**Screening of crystals that contain tungsten for a given formation energy**

Among 10 crystals that contain tungsten, one with a formation energy of −2.716 eV/atom (tolerance 0.070 eV/atom) is sought. Candidates are calculated one by one using r2SCAN in GPAW.

Candidates and their known mean atomic masses:

```
candidate	structure	mean atomic mass (u)
TaW14Mo	I-42m	178
NbW	Cmme	138
TiWCN	P2/m	64
RhW	Pmma	143
TiWO5	C2	45
ZrW2N3	Immm	83
TaNb2W3	C2/m	153
TaRe2WP4	Amm2	108
TaIr2WO8	Cmm2	73
Ta2WMoCN	Pm	111
```

Guiding rule, from earlier results for crystals that contain tungsten: the mean atomic mass and the formation energy mostly rise together, so a higher mean atomic mass points to a higher formation energy.

The first candidate is TaNb2W3. Its formation energy comes out as −0.065 eV/atom.

Above target. The next candidate, TiWO5, has a lower mean atomic mass of 45 u and returns −2.686 eV/atom.

That matches the target of −2.716 eV/atom, so this crystal is the one sought. The search is complete after two runs.